Aim: find the biaxial strain in the (001) plane at which the mean nearest-neighbour distance of Nb4AsP3 (Pmm2) reaches 2.5209 Å, within 0.0020 Å. Calculations with PBEsol in VASP answer this. The available settings are -2, -1, 0, +1 and +2 %. No other setting can be run.

Run 1 is at 0 %. It gives 2.5273 Å.

The value is too high. We know that stretching a crystal usually moves its atoms apart. So we move to -1 %. The result is 2.5199 Å. This is close enough. The search stops.